**Search over biaxial strain in the (11-20) plane for a target volume per atom in Nb2InC (P6_3/mmc)**

This entry tracks a search over biaxial strain in the (11-20) plane for Nb2InC (P6_3/mmc). The target is a volume per atom of 15.26 Å³ within 0.02 Å³, and each run uses PBEsol in GPAW. Only -0.75, 0, +0.75 and +1.5 % are available as settings for the runs.

Starting point 0 % yields 15.41 Å³. Because stretching a crystal usually gives it more volume, a value that is too high means stepping toward -0.75 %. Result: 15.26 Å³. Close enough to 15.26 Å³. Done after two runs.